We want the biaxial strain in the (10-10) plane at which BaCeO2F2 (R3m) has an in-plane stress of 0.906 GPa, give or take 0.090 GPa. To find it we run PET-OMat-S calculations with UPET. What we have to work with is a fixed set of settings, namely -1, -0.5, +0.5 and +1 %.

First we try +0.5 %. That gives 0.458 GPa. What we have so far is too low. Physics helps here: more stretching needs more tensile stress. Following that, the next setting is +1 %, and it gives 0.919 GPa. That result is within the tolerance, and the search ends. Between the runs, an interpolation puts the exact value of 0.906 GPa at about +0.986 %.